We have 12 crystals that contain cobalt and want one whose maximum zone-centre phonon frequency without LO shift is 242.0 cm⁻¹, give or take 2.0 cm⁻¹. The maximum zone-centre phonon frequency without LO shift is calculated with EAM in LAMMPS 22 Jul 2025, one candidate at a time.

Here is the mean nearest-neighbour distance of every candidate, as found in earlier calculations.

```
candidate	structure	mean nearest-neighbour distance (Å)
Fe9CoPd2	P4/mmm	2.4905
CoW7	C2/m	2.6849
TiTaAl5Co	P4/mmm	2.7425
Co2CuAg	P2/m	2.6248
Ti2TaCo8Mo	P3m1	2.5104
Fe2CoNi	Cm	2.5097
CoCu	C2	2.5110
Fe4Co2NiPt	C2/m	2.5022
Fe3CoNi4Pt4	Pmm2	2.5363
CoCu3	Pmm2	2.5261
FeCoPt	P3m1	2.5282
Fe2Co3Ni6Pt	Pm	2.4773
```

Among crystals that contain cobalt, a larger mean nearest-neighbour distance has mostly gone with a lower maximum zone-centre phonon frequency without LO shift in earlier results, so that is our guide here.

The first candidate is Fe4Co2NiPt, and it gives 290.0 cm⁻¹.

The value is too high, so we went for Co2CuAg, which has a larger mean nearest-neighbour distance of 2.6248 Å. It gives 268.9 cm⁻¹.

Too high. Going to a larger mean nearest-neighbour distance, we tried CoW7 (2.6849 Å) and got 243.2 cm⁻¹.

That matches the target of 242.0 cm⁻¹, so this crystal is our answer and the search is done.